At what biaxial strain in the (010) plane does the density of MnFe2CoNi8 (Pmm2) come to 8.62 g/cm³, within 0.01 g/cm³? To find out, calculations were run with MEAM in LAMMPS. Calculations are available only at the settings -0.8, 0, +0.8 and +1.6 %.

Starting at 0 %, the calculation produces 8.55 g/cm³. The value so far is too low. Since stretching a crystal usually lowers its density, the next run used -0.8 %, which gave 8.61 g/cm³. That result is within the tolerance, and the search is complete after two runs.